At what biaxial strain in the (0001) plane does the density of states near the Fermi level of NiS (NiAs type) reach 0.73 states/eV per atom, within 0.01 states/eV per atom? Calculations with AM05 in Elk 10.4.9 are used to answer this. The crystal structures were relaxed beforehand with PBE. Calculations are available only at 0, +1.2, +2.4 and +3.6 %.

At 0 %, the first run yields 0.66 states/eV per atom.

Settings on only one side remain after the first run, at an extreme setting, returned a value that is too low. Running +2.4 % next gives 0.73 states/eV per atom.

The result lies within the tolerance, so the search stops here.